# Crystals that contain oxygen selected by band gap

Calculations with r2SCAN in VASP, carried out for one candidate at a time, are used to find which of 12 crystals that contain oxygen has a band gap of 2.5 eV within 0.3 eV.

Each candidate's volume per atom has been determined in earlier calculations. The values are as follows.

| candidate | structure | volume per atom (Å³) |
|---|---|---|
| SiO2 | Pn-3m | 8.97 |
| Zr2O | Pn-3m | 18.97 |
| CsTe2O6 | Fd-3m | 15.75 |
| In2O3 | R-3c | 12.82 |
| TiO2 | Imm2 | 11.40 |
| SiO2 | rutile | 7.79 |
| HfO2 | rutile | 12.39 |
| Sr2MoNO6 | I4/m | 12.15 |
| SiO2 | Ima2 | 17.84 |
| PbO | P6_3/mmc | 20.78 |
| HfO2 | Cm | 11.15 |
| H3OF | Pnma | 7.50 |

Among crystals that contain oxygen, a larger volume per atom has in earlier results mostly gone together with a smaller band gap, and the selection follows this relation. Calculated first, H3OF has a band gap of 7.6 eV. A result above the target calls for a crystal with a larger volume per atom. The next candidate, CsTe2O6 (15.75 Å³), gives 0.2 eV. Joining the two latest results by a straight line gives a volume per atom of roughly 13.19 Å³ for the target. Among those left, In2O3 (12.82 Å³) is nearest, and its result is 1.8 eV. The last two results, taken on a straight line, point to a volume per atom of about 11.54 Å³. The closest remaining crystal, TiO2 with 11.40 Å³, gives 2.4 eV. This crystal is therefore the one sought, and the search ends.